Finding the biaxial strain in the (0001) plane that gives La3YO6 (R-3) a chosen density

Using MACE-MPA-0 in MACE 0.3.16, we look for the biaxial strain in the (0001) plane that brings the density of La3YO6 (R-3) to 5.708 g/cm³, with a tolerance of 0.007 g/cm³. The available settings are limited to -3, -2, -1 and 0 %.

At 0 %, the first calculation yields 5.621 g/cm³.

Our current value is too low, and stretching a crystal usually lowers its density. The search therefore moves to −2 %, which gives 5.707 g/cm³. That is within the tolerance, so the search ends here.